At which strain along [0001] under uniaxial stress does the density of SiC (P6_3mc) reach 3.245 g/cm³, within 0.006 g/cm³? Runs with PBEsol in GPAW 26.7.0 answer this. The available settings are -4.5, -3, -1.5 and 0 %. No other setting can be run.

At 0 %, the first calculation gives 3.204 g/cm³.

It is known that stretching a crystal usually lowers its density. Because the current value is too low, the next run used -1.5 % and obtained 3.242 g/cm³. This is within the tolerance. The search is complete after two runs.